## The density of states near the Fermi level of Ta3CN2 (Amm2) as a function of thickness of a film with (010) faces: work so far

We want to find the thickness of a film with (010) faces at which the density of states near the Fermi level of Ta3CN2 (Amm2) comes to 1.1 states/eV per atom, to within 0.1 states/eV per atom, using PBE calculations in VASP 6.6.1. The setup allows runs at 4.6, 9.2, 13.8 and 18.4 Å only, and nothing in between.

Our first calculation was done at 13.8 Å. It gives 0.4 states/eV per atom. This is too low. A single run says nothing about which way the value moves, so we tried 9.2 Å as well and got 0.5 states/eV per atom. The change went the right way but fell short. Moving on to 4.6 Å gives 1.1 states/eV per atom. The value is within the tolerance, and we stopped the search at this point, after three runs in total.